The goal is a minimum direct gap of 2.062 eV, within 0.080 eV. The candidates are 11 crystals that contain phosphorus. We compute them one by one using MS2 in GPAW 26.7.0. The geometries were fixed in advance. They had been relaxed with PBE. The mean atomic mass is available for all candidates. Here are the values:

| candidate | structure | mean atomic mass (u) |
|---|---|---|
| Al2InAs2P | Imm2 | 58.27 |
| Ga8As7P | Pm | 69.58 |
| Al2AsP | C2 | 39.96 |
| BaNaIn3P4 | P-43m | 69.85 |
| NaSrIn3P4 | P-43m | 64.33 |
| AlP | wurtzite | 28.98 |
| Ga4As3P | Cm | 66.83 |
| Al2AsP | R3m | 39.96 |
| AlInP2 | P-4m2 | 50.94 |
| AlB2AsP2 | P3m1 | 30.91 |
| AlB2P3 | P3m1 | 23.59 |

For crystals that contain phosphorus, a higher mean atomic mass mostly goes with a smaller minimum direct gap. That is what earlier results show. So it guides which candidate we pick. First up is Ga8As7P, which gives 0.763 eV. The result is too low, so the next mean atomic mass should be lower. Al2AsP (C2) has 39.96 u. It gives 1.868 eV. Use the last two results for a linear estimate. It gives a mean atomic mass near 34.76 u. The best match left is AlB2AsP2, at 30.91 u, which gives 2.064 eV. This meets 2.062 eV within the tolerance. So the search has found its crystal.